This section describes a search for the pressure that brings the lattice parameter a of Co3RuSi8 (Cmmm) to 7.55 Å, within 0.01 Å. All runs use PBE in VASP. Runs can be carried out at 0, 2.5, 5 and 10 GPa only.

An initial calculation at 2.5 GPa yields 7.58 Å.

The present value is too high. As pressure usually shortens the lattice parameters, the appropriate next setting is 10 GPa. The calculation at this setting gives 7.49 Å.

A linear estimate based on the last two results places the target near 5.0 GPa. The run is made at the closest available setting, 5 GPa, and yields 7.55 Å.

This value agrees with the target of 7.55 Å within the tolerance, so no further run is required.